Among 8 films that contain thallium, a crystal with an ionisation energy of 4.90 eV, within 0.06 eV, was sought. The ionisation energy was calculated for one candidate at a time with LDA in VASP. Values of the band gap from earlier calculations are collected below for all candidates.

| candidate | crystal structure | film | band gap (eV) |
|---|---|---|---|
| CsTl2Cl3(110) | – | 8 Å, Tl at the surface | 2.163 |
| Na2YTlF8(11-20) | – | 8 Å, Tl at the surface | 3.493 |
| TlSe(101) | I4/mcm | 7.8 Å | 0.491 |
| InTlTe2(101) | I4/mcm | 8.1 Å | 0.701 |
| InTlSe2(101) | I4/mcm | 7.6 Å | 1.135 |
| VTl2CS(11-20) | P-6m2 | 3.4 Å | 0.183 |
| GaTlSe2(100) | I4/mcm | 3.9 Å | 0.890 |
| TlBiTeSe(11-20) | R3m | 4.3 Å | 1.091 |

Earlier results for films that contain thallium show that those with a larger band gap mostly have a higher ionisation energy. This trend guided the choice of candidates. The search starts with CsTl2Cl3(110), which gives 6.32 eV. This is above the target, so a crystal with a smaller band gap was chosen next: GaTlSe2(100), whose band gap is 0.890 eV. It gives 5.69 eV. The result is too high. The next candidate, VTl2CS(11-20), has a smaller band gap (0.183 eV) and gives 3.76 eV. A straight line through the last two points reaches the target at a band gap of about 0.601 eV. Among the candidates not yet calculated, InTlTe2(101) (0.701 eV) is closest and yields 4.90 eV. This crystal is the one sought, and the search ends after four runs.